Calculations with PBE, run in VASP, are used to locate the pressure at which the mean nearest-neighbour distance of MoTe2O9 (P4/mmm) comes to 1.889 Å, with a tolerance of 0.002 Å. Calculations are available at 0, 2.5, 5 and 7.5 GPa and at no other settings.

We begin at 0 GPa, where the calculation yields 1.909 Å. So far the result is too high. It is known that pressure usually brings the atoms closer together, and this points the search toward 5 GPa. The value there is 1.892 Å. Since the value moved towards the target without getting there, 7.5 GPa, further in the same direction, is tried next and gives 1.884 Å. Although the results for the neighbouring settings 5 GPa and 7.5 GPa enclose the target of 1.889 Å, both remain outside the tolerance. The best of them is 5 GPa, which gives 1.892 Å. By linear interpolation the target would be reached at about 5.9 GPa.